**HfIn2GeO7 (Cm): search over biaxial strain in the (001) plane for a target mean nearest-neighbour distance**

I am searching for the biaxial strain in the (001) plane that brings the mean nearest-neighbour distance of HfIn2GeO7 (Cm) to 1.881 Å, within 0.001 Å. Each run is a PBEsol calculation in VASP. I can only run the calculations at -3, -1.5, 0, +1.5 and +3 %.

At 0 % the result is 1.888 Å.
The current value is too high, and stretching a crystal usually moves its atoms apart. That points me to −3 %, which came out at 1.881 Å.
That matches 1.881 Å within tolerance. Done.